# Searching over the strain along [001] under uniaxial stress for a target density in TaMo3S8 (Pmm2)

We look for the strain along [001] under uniaxial stress that brings the density of TaMo3S8 (Pmm2) to 5.74 g/cm³, with a tolerance of 0.01 g/cm³, using PBE+D3(BJ) calculations in VASP. The runs are restricted to -2.4, -1.6, -0.8 and 0 %, and no other settings can be used.

The first run, at 0 %, gives 5.71 g/cm³. The current value is too low, and stretching a crystal usually lowers its density. This points towards -1.6 %, where the result is 5.77 g/cm³.

A linear estimate from the last two runs puts the target at about -0.80 %. The nearest setting we can use is -0.8 %, giving 5.74 g/cm³. This result is close enough to the target, so no further runs are needed.

The runs discussed so far are summarised below, in the order in which they were performed.

<table>
<tr><th>strain (%)</th><th>density (g/cm³)</th></tr>
<tr><td>0</td><td>5.71</td></tr>
<tr><td>-1.6</td><td>5.77</td></tr>
<tr><td>-0.8</td><td>5.74</td></tr>
</table>